Target: a density of 7.199 g/cm³ for RuO2 (rutile), within 0.007 g/cm³. Variable: pressure. Method: PBEsol in the unnamed plane-wave code. For this search, runs are limited to 0, 1.5, 3 and 6 GPa.

At 0 GPa, the first calculation yields 7.166 g/cm³. With the result too low, the search turns to the side indicated by physics: pressure raises the density. Accordingly, 1.5 GPa is run next and returns 7.204 g/cm³. The value is within the tolerance. The search ends. Interpolated between the calculated points, exactly 7.199 g/cm³ lies at about 1.30 GPa.